# Locating a target effective electron mass among crystals that contain magnesium

Which of 9 crystals that contain magnesium has an effective electron mass of 0.29 mₑ, within 0.01 mₑ, is determined with MS2 in VASP 6.6.1, the effective electron mass being calculated for one candidate at a time. The crystal structures had been relaxed beforehand with PBE.

The minimum direct gap of each candidate is known from earlier calculations and is listed below.

\begin{tabular}{lrr}
\hline
candidate & structure & minimum direct gap (eV) \\
\hline
MgSiN2 & Pna2\_1 & 4.7 \\
MgZn2CdO4 & Amm2 & 0.8 \\
Mg4SiGeO8 & P3m1 & 4.1 \\
MgZnCd2Te4 & Cm & 1.3 \\
Mg5ZnO6 & P2/m & 3.8 \\
Mg2Zn5CdSe8 & R3m & 1.4 \\
LiMg6GaO8 & P4/mmm & 3.2 \\
MgPbSeS & Pmm2 & 0.5 \\
MgH4BrClO2 & Cm & 5.1 \\
\hline
\end{tabular}

Earlier results for crystals that contain magnesium show that a larger minimum direct gap mostly goes with a larger effective electron mass. This is used to guide the choice.

The first candidate is MgPbSeS, for which an effective electron mass of 0.13 mₑ is obtained. The value lies below the target. The next candidate, LiMg6GaO8, has a larger minimum direct gap (3.2 eV) and yields 0.42 mₑ. Since the target has been exceeded, Mg2Zn5CdSe8 is chosen for its smaller minimum direct gap of 1.4 eV, and it gives 0.13 mₑ. From the results so far and the rule that guided the search, the wanted crystal is expected to have a minimum direct gap between 1.4 eV and 3.2 eV. No untried candidate falls in this range, so the search is ended here. The closest result was obtained for LiMg6GaO8, with 0.42 mₑ.